### The mean nearest-neighbour distance of CoNiAsP (Pmm2) as a function of the pressure

The question is at which pressure the mean nearest-neighbour distance of CoNiAsP (Pmm2) reaches 2.323 Å, within 0.003 Å. Calculations with PET-OMat-S in UPET provide the answer. Calculations are available only at 0, 4, 8 and 16 GPa, so the search is confined to these settings.

At 8 GPa, the initial run yields 2.307 Å. It is known that pressure usually brings the atoms closer together. As the result so far was too low, the search continued with 4 GPa, yielding 2.323 Å. That result falls within the tolerance, which brought the search to an end.